## Finding the biaxial strain in the (0001) plane that gives Sc2InN3 (P-3m1) a chosen mean nearest-neighbour distance

For Sc2InN3 (P-3m1) I look for the biaxial strain in the (0001) plane at which the mean nearest-neighbour distance comes to 2.2802 Å, within 0.0020 Å, using PBE calculations in GPAW. The runs I have available cover 0, +1, +2 and +3 % and nothing in between.

I begin at 0 %, which gives 2.2672 Å. I have a value that is too low. Because stretching a crystal usually moves its atoms apart, the next setting to try is +2 %, and it yields 2.2906 Å.

A straight line through the last two runs reaches the target at about +1.1 %. The nearest setting available is +1 %, which gives 2.2788 Å. This is close enough to the target of 2.2802 Å, and the search ends after three runs.

The table below lists all the runs I have just described, in the order in which I made them.

| strain (%) | mean nearest-neighbour distance (Å) |
|---|---|
| 0 | 2.2672 |
| 2 | 2.2906 |
| 1 | 2.2788 |